Question: which of 13 single layers reaches an in-plane Young's modulus of 51.50 N/m, within 4.00 N/m? Candidates are taken one by one and calculated with PBE in GPAW 26.7.0.

The mean nearest-neighbour distance of each candidate is known from earlier calculations:

```
candidate,mean nearest-neighbour distance (Å)
AlGaTe2,2.6074
SiC,1.7913
Mo2SeS3,2.4455
VS2,2.3699
ZrHfSnS6,2.5711
GaTlSeS,2.5596
CuO,1.9575
GeSn2Te6,2.8701
Sn2SeS,2.6770
MoTeSe,2.6173
GeSnTeSe,2.7162
AlN,1.8102
SnBiSbTe4,3.0997
```

Earlier results for single layers show that those with a larger mean nearest-neighbour distance mostly have a lower in-plane Young's modulus. This guides the choice of the next candidate.

The first candidate is ZrHfSnS6, with an in-plane Young's modulus of 62.27 N/m. Too high, so a larger mean nearest-neighbour distance is wanted next. Sn2SeS, with 2.6770 Å, gives 26.28 N/m. A linear estimate through the last two points gives a mean nearest-neighbour distance of about 2.6028 Å. The remaining crystal closest to that is AlGaTe2, at 2.6074 Å. It comes out at 54.78 N/m. This crystal is the one that was looked for, so the search stops here.